**Dependence of the band gap of GaSe (single layer) on strain along a shortest lattice vector under uniaxial stress**

The question addressed was at what strain along a shortest lattice vector under uniaxial stress the band gap of GaSe (single layer) would be 1.77 eV, with a tolerance of 0.01 eV. It was answered by a series of PBE calculations in VASP 6.6.1. The calculations were restricted to -1, -0.5, 0, +0.5 and +1 %, and no other settings were available.

The first run, at 0 %, gave 1.80 eV.

The value was above the target. To establish the direction of change, a second run was made at -1 %, and it gave 1.88 eV.

A straight line through the last two results reached the target at about +0.38 %. The nearest available setting was +0.5 %, which gave 1.76 eV.

This met the target of 1.77 eV within the tolerance, and no further runs were made.